### Matching a wanted substitution energy within a set of lead-doped crystals that contain aluminium

Here we search 12 lead-doped crystals that contain aluminium for a substitution energy of 1.379 eV, allowing 0.080 eV. The calculations use PBEsol in GPAW 26.7.0 and treat one candidate at a time. From earlier calculations, the distance to the site's neighbours of each candidate is already known. The values are listed below.

```
candidate    crystal structure                             defect  mean distance to neighbours (Å)
Al                      I4/mmm         Pb-doped, cell of 36 atoms                             2.98
Al4As3P                   Pmm2         Pb-doped, cell of 32 atoms                             2.73
AlMoB                     Cmcm         Pb-doped, cell of 30 atoms                             2.55
Al3InP4                  P-4m2         Pb-doped, cell of 32 atoms                             2.67
Al5Cu                    P-3m1         Pb-doped, cell of 24 atoms                             2.89
Al5B2As5P2                 R3m         Pb-doped, cell of 42 atoms                             2.68
Al4GaSb2As3               Imm2         Pb-doped, cell of 30 atoms                             2.81
AlCuTe2                   R-3m         Pb-doped, cell of 28 atoms                             3.01
Li2AlGa2Ge                  Cm         Pb-doped, cell of 24 atoms                             2.86
AlGa3Sb2As2              P-4m2         Pb-doped, cell of 32 atoms                             2.87
AlGaCl6                      –  Pb-doped, sheet, cell of 32 atoms                             2.68
Al3InC3                  P-6m2         Pb-doped, cell of 28 atoms                             2.16
```

For lead-doped crystals that contain aluminium, earlier results suggest a simple trend: the distance to the site's neighbours and the substitution energy tend to move in opposite directions, so a larger distance to the site's neighbours mostly means a lower substitution energy. We let this trend guide the search.

We begin with Pb-doped Al3InP4, which gives 1.615 eV. The result is above the target. We therefore choose a candidate with a larger distance to the site's neighbours, namely Pb-doped Al4As3P at 2.73 Å, and obtain 2.097 eV. Against our rule of thumb, Pb-doped Al4As3P takes us away from the target. Other factors besides the distance to the site's neighbours must matter, and we proceed with the search. We are above the target, and a crystal with a larger distance to the site's neighbours comes next: Pb-doped Al5Cu, at 2.89 Å. Its result is 1.522 eV. The last two results give a linear estimate. The target should lie at a distance to the site's neighbours of about 2.93 Å. Among those left, Pb-doped Al is closest at 2.98 Å. It yields 1.345 eV. The result lies within the tolerance, which makes this the crystal sought. No further candidates need to be checked.